## A target minimum direct gap among crystals of three elements

The search covers 12 crystals of three elements. The goal is a minimum direct gap within 0.2 eV of 2.2 eV, computed with PBE in the unnamed plane-wave code for one candidate after another.

Earlier calculations give the mean nearest-neighbour distance of each candidate:

```
candidate,mean nearest-neighbour distance (Å)
LaPO4 (I4_1/amd),1.7171
Zr4SeS7 (R3m),2.5847
MnIn2O4 (spinel),2.1284
Ga7As6P (R3m),2.4629
Tl2SnCl6 (Fm-3m),2.7286
Ga2TeS2 (I4_1md),2.3775
Mg2SnO4 (Imma),2.0411
ZrTi3O8 (C222),1.9538
Cs2PtF6 (P-3m1),2.2465
AuBiS2 (P-6m2),2.4304
AgReO4 (I4_1/a),1.8794
ScTaO4 (P2/c),1.9653
```

Earlier results for crystals of three elements show that those with a larger mean nearest-neighbour distance mostly have a smaller minimum direct gap. This guides the choice.

The search starts with Zr4SeS7, which yields 0.4 eV.

Since the value falls short of the target, we pick MnIn2O4, with a smaller mean nearest-neighbour distance of 2.1284 Å. Its result is 0.2 eV.

The rule of thumb fails for MnIn2O4, whose result is further from the target. Since the mean nearest-neighbour distance does not tell the whole story, the search continues. Since the value falls short of the target, we pick LaPO4, with a smaller mean nearest-neighbour distance of 1.7171 Å. Its result is 4.7 eV.

A linear estimate from the last two results places the target near a mean nearest-neighbour distance of 1.9456 Å. The closest candidate left is ZrTi3O8, at 1.9538 Å, which yields 2.3 eV.

With this result, the crystal fits the target of 2.2 eV, and no further candidates are needed. The search took four runs.